14 crystals that contain antimony. Looking for a Young's modulus of 282 GPa (within 2 GPa). One calculation per candidate, PBE in the unnamed plane-wave code.

The table lists the mean nearest-neighbour distance for each candidate. These values come from earlier calculations.

```
candidate                  mean nearest-neighbour distance (Å)
GaInSb2 (P-4m2)                                         2.7532
Al2GaSb2As (Imm2)                                       2.5596
AlGaIn2Sb4 (Cm)                                         2.7372
BaNbSbO6 (P312)                                         2.0937
Al2Ga2Sb3As (Pm)                                        2.5924
Ga6BiSb5 (P-4m2)                                        2.7026
AlGa2In2Sb5 (R3m)                                       2.7383
AlGa3SbAs2P (Cm)                                        2.4715
In6SbAs2P3 (P31m)                                       2.6275
AlSbO3 (cubic perovskite)                               2.0353
Ga2SbAs (R3m)                                           2.5423
LiSbS3 (R3c)                                            2.5072
Al3In3SbAs3P2 (P31m)                                    2.5191
GaIn2SbAs2 (P-3m1)                                      2.8334
```

Earlier results on crystals that contain antimony: as the mean nearest-neighbour distance rises, the Young's modulus mostly falls. A larger mean nearest-neighbour distance usually means a lower Young's modulus. This guides which candidate to try.

Began with AlGa2In2Sb5, which gives 59 GPa.

Too low a result points to a smaller mean nearest-neighbour distance, and AlSbO3, at 2.0353 Å, is calculated next, yielding 281 GPa.

This is the one. We stop here.